A crystal of specified maximum atomic spin moment from crystals that contain selenium

Which of 10 crystals that contain selenium has a maximum atomic spin moment of 0.88 μB, within 0.04 μB? The maximum atomic spin moment is calculated with PBE+D3(BJ) in GPAW, one candidate at a time.

Values of mean nearest-neighbour distance for the candidates, taken from earlier calculations:

```
candidate   structure  mean nearest-neighbour distance (Å)
VSnSe3S          P3m1                               2.5660
ZrVTe2Se2          Pm                               2.6178
VRe3Se3S5        P3m1                               2.4078
Re2Te3Se         P3m1                               2.6307
ReW2MoSe8       P-6m2                               2.5288
VSnSe4          P-3m1                               2.6121
VMoSe4          P-6m2                               2.5036
NbV3Se4S4       P-6m2                               2.4329
Re2W2Se3S5       P3m1                               2.4402
Zr2VTe3Se3       P3m1                               2.6843
```

The choice is guided by earlier results for crystals that contain selenium: where the mean nearest-neighbour distance is larger, the maximum atomic spin moment is mostly larger as well. The search starts with Zr2VTe3Se3, whose maximum atomic spin moment comes out as 1.28 μB. Since the value is too high, the search moves to a smaller mean nearest-neighbour distance: VSnSe4 (2.6121 Å), giving 1.28 μB. To bring the value down, ReW2MoSe8 with a smaller mean nearest-neighbour distance (2.5288 Å) is calculated next: 0.28 μB. The last two results, joined by a straight line, reach the target at a mean nearest-neighbour distance of about 2.5788 Å. Of the remaining crystals, VSnSe3S with 2.5660 Å is closest. It gives 1.20 μB. Search ended without a match after four runs. From the results and the search rule, the wanted crystal should have a mean nearest-neighbour distance between 2.5288 Å and 2.5660 Å, but no untried candidate falls in that range. Closest result: VSnSe3S, at 1.20 μB.